We search 10 crystals that contain strontium for a crystal with an elastic constant C11 of 83.87 GPa, accepting deviations up to 8.00 GPa. Each candidate is calculated separately with PBE in VASP. The following table lists the formation energy of each candidate, as known from earlier calculations.

| candidate | formation energy (eV/atom) |
|---|---|
| SrIn2SbP (P6_3mc) | -0.51 |
| SrZrO3 (cubic perovskite) | -3.27 |
| Sr2TlAsI2 (P-6m2) | -1.17 |
| Sr2MgBiO6 (Fm-3m) | -1.96 |
| SrGe2PbO6 (P4/mmm) | -1.74 |
| SrSi2 (P4_332) | -0.36 |
| Sr3CaPtO6 (R-3c) | -2.33 |
| SrAu2 (P6/mmm) | -0.74 |
| SrPbO3 (cubic perovskite) | -1.60 |
| SrCdF4 (P4/mmm) | -3.04 |

Since earlier results for crystals that contain strontium show a lower elastic constant C11 mostly accompanying a higher formation energy, this relation serves as a guide in the search. The search starts with SrPbO3, whose elastic constant C11 is calculated to be 211.71 GPa. The result is above the target, so we continue with SrSi2, a candidate with a higher formation energy (-0.36 eV/atom), and obtain 80.17 GPa. This crystal thus meets the target within the tolerance, which concludes the search after two runs.